Search over pressure for a set density of Ca2Zn3O5 (Immm)

The density of Ca2Zn3O5 (Immm) should come to 4.987 g/cm³ (tolerance 0.030 g/cm³). The pressure is varied, and each setting is calculated with MACE-MPA-0 in MACE 0.3.16. We can set up runs at 0, 4, 8 and 16 GPa and at no other setting.

Run 1, at 0 GPa, yields 4.817 g/cm³.

So far the value is too low. Known from physics: pressure raises the density. Next run uses 4 GPa and gives 4.987 g/cm³.

This meets the target of 4.987 g/cm³. Search ends.